**Selecting from crystals that contain arsenic by effective hole mass**

Which of 14 crystals that contain arsenic has an effective hole mass of 0.247 mₑ, to within 0.020 mₑ? Each candidate is calculated in turn with LAK in VASP. Previously calculated values of the band gap are as follows for each candidate.

| candidate | band gap (eV) |
|---|---|
| AlBAsN (R3m) | 1.0 |
| In3BAs2P2 (Pmm2) | 0.5 |
| Ga2InB2As5 (I-4m2) | 0.6 |
| Al3InSbAs3 (Ima2) | 1.2 |
| Ga5AsP4 (I-4m2) | 2.1 |
| CsZnAs (P-6m2) | 0.7 |
| AlGaInAs3 (P3m1) | 0.8 |
| ScAsO4 (Cmmm) | 1.6 |
| Ga3As2P (I-4m2) | 1.5 |
| Al3Sb2As (P3m1) | 0.9 |
| AlAs (wurtzite) | 2.4 |
| Al5As2P3 (I-4m2) | 2.2 |
| AlIn3As4 (Pm) | 0.7 |
| PbSbAsO6 (P312) | 2.9 |

In earlier results for crystals that contain arsenic, those with a larger band gap have mostly had a larger effective hole mass. This trend, which holds for crystals that contain arsenic, is used to guide the choice.

1. Starting with PbSbAsO6, the result is 0.662 mₑ.
2. The value is above the target. The next candidate has a smaller band gap: Ga5AsP4, at 2.1 eV, which gives 0.249 mₑ.

The search is complete after two runs, as this is the crystal sought.